For SiC (P3m1), I searched for the biaxial strain in the (10-10) plane that gives an in-plane stress of 7.749 GPa within 2.000 GPa, using calculations with PBE in GPAW 26.7.0. My calculations are limited to the settings -3, -1.5, +1.5 and +3 %.

For a starting point I chose -3 %. This gave -17.669 GPa. Because more stretching needs more tensile stress, and my value was too low, I tried -1.5 % next and obtained -8.431 GPa.

A straight line through the last two runs reaches the target at about +1.1 %. The nearest setting I could use was +1.5 %, and it gave 7.608 GPa. That is close enough to the target of 7.749 GPa, and the search ended after three runs.